The goal is a shear modulus of 19.07 GPa, within 3.00 GPa, among 11 crystals of space group P-4m2. We calculate candidates one by one with MACE-MPA-0 in MACE. We start from the volume per atom of each candidate, which earlier calculations provide. These values appear in the table below.

```
candidate      volume per atom (Å³)
Ti2MnAl2FeCu2                13.205
TiNbS4                       18.255
RbScFeN2                     19.694
Mn2Ni3Ag3                    14.385
AlIn2TlSb4                   34.898
TiAlN2                       11.261
AlGaIn2Sb4                   32.830
Mn2Co3Ni3                    11.403
Co4Ni3Mo                     11.359
Mn2Co3Pd3                    13.480
Mn2Co3Pt3                    13.498
```

Earlier results for crystals of space group P-4m2 show that those with a larger volume per atom mostly have a lower shear modulus. We use this to guide the choice. First comes Mn2Co3Pt3, with a result of 93.57 GPa. The result is too high. Next comes AlIn2TlSb4, whose volume per atom is larger at 34.898 Å³, and it yields 16.61 GPa. This crystal meets the target of 19.07 GPa, so the search ends after two runs.